# GaCuO2 (Pna2_1): solving for the biaxial strain in the (100) plane at a given volume per atom

We want the biaxial strain in the (100) plane at which GaCuO2 (Pna2_1) has a volume per atom of 11.640 Å³, to within 0.009 Å³. The runs use PBEsol in the unnamed code. The available settings are -1.5, -1, -0.5 and 0 %. There are no runs at any other setting.

Starting point: −1.5 %, which gives 11.535 Å³.

We know that stretching a crystal usually gives it more volume. With the current value too low, that points to −0.5 %, and the run there gives 11.617 Å³.

On a straight line through the last two results, the target sits at about −0.22 %. At 0 %, the nearest setting, we get 11.660 Å³.

The results for −0.5 % and 0 %, two neighbouring settings, lie on either side of 11.640 Å³. Neither is within the tolerance. Closest is 0 %, at 11.660 Å³. Joining the two results with a straight line, the target is reached at about −0.23 %.

Here are all the runs from above, in the order they were done.

```
strain (%)  volume per atom (Å³)
−1.5                      11.535
−0.5                      11.617
0                         11.660
```